### The volume per atom of TiNiSi (Pnma) as a function of biaxial strain in the (001) plane

Using VASP 6.6.1 with PBE, we search for the biaxial strain in the (001) plane giving TiNiSi (Pnma) a volume per atom of 13.58 Å³, within 0.03 Å³. Any run has to use one of -2, -1, 0, +1 and +2 %.

The first run, at 0 %, gives 13.22 Å³. The value so far is too low. Since stretching a crystal usually gives it more volume, the next run uses +1 %, which gives 13.39 Å³. Drawing a straight line through the last two points puts the target near +2.1 %. We run the closest available setting, +2 %, and get 13.57 Å³. This lies within the tolerance of the target, so the search ends after three runs.

For reference, all runs appear in the following table in order of execution.

```
strain (%)  volume per atom (Å³)
0                          13.22
1                          13.39
2                          13.57
```